The task is to find the biaxial strain in the (11-20) plane at which the density of Pd2TeSe (P-6m2) reaches 8.481 g/cm³, to within 0.006 g/cm³. Calculations with PBE in VASP are used to answer it. Runs are limited to -1, 0, +1 and +2 %, and no intermediate settings are available.

At 0 % the result is 8.519 g/cm³.

With the current result too high, the search moves to +1 %, because stretching a crystal usually lowers its density. The new value is 8.479 g/cm³.

The result is within tolerance of the target of 8.481 g/cm³, and the search closes here.